For Ti3WSi3Ge (Pm), we seek the biaxial strain in the (001) plane that brings the mean nearest-neighbour distance to 2.6147 Å, allowing a deviation of 0.0005 Å. The values come from unnamed-code calculations with r2SCAN. Calculations are available at -1.2, 0, +1.2 and +2.4 % and at no other settings.

Starting at 0 % gives a value of 2.6165 Å. With only one value, and that one above the target, the direction of the next step is not yet known. A run at +2.4 % is therefore added, giving 2.6082 Å. Since the results at 0 % and +2.4 % bracket the target, +1.2 %, which lies between them, is tried next, giving 2.6147 Å. Here the result agrees with the target of 2.6147 Å to within the tolerance, and the search closes after three runs.